Here, PBE calculations in Quantum ESPRESSO locate the thickness of a film with (110) faces that gives KCl (rock salt) an electron affinity of 1.476 eV to within 0.007 eV. Runs are possible at 6.8, 11.3, 15.8 and 20.3 Å only.

Starting at 15.8 Å, the calculation gives 1.447 eV.

That falls short of the target. To learn which way to go, a second run at 6.8 Å follows and returns 1.575 eV.

The runs at 6.8 Å and 15.8 Å enclose the target. A run at 11.3 Å, between them, gives 1.479 eV.

This meets the target of 1.476 eV within the tolerance, so no further run follows.